### Setting the volume per atom of TaN (NiAs type) by varying the biaxial strain in the (11-20) plane

The aim of this part is to find the biaxial strain in the (11-20) plane at which the volume per atom of TaN (NiAs type) reaches 10.629 Å³, to within 0.010 Å³, using SevenNet-l3i5 calculations in SevenNet. Only the settings -1.5, -1, -0.5 and 0 % were available for the runs.

At -1 %, the first calculation gives 10.666 Å³. Physics gives a clear hint here: stretching a crystal usually gives it more volume. With the value too high, the next setting to try was -1.5 %, and it produced 10.606 Å³. Neither -1.5 % nor -1 % meets the tolerance, although the target of 10.629 Å³ lies between their results and the two settings are neighbours. The closest result is 10.606 Å³, from -1.5 %. Drawing a straight line between both results gives about -1.31 % for the target.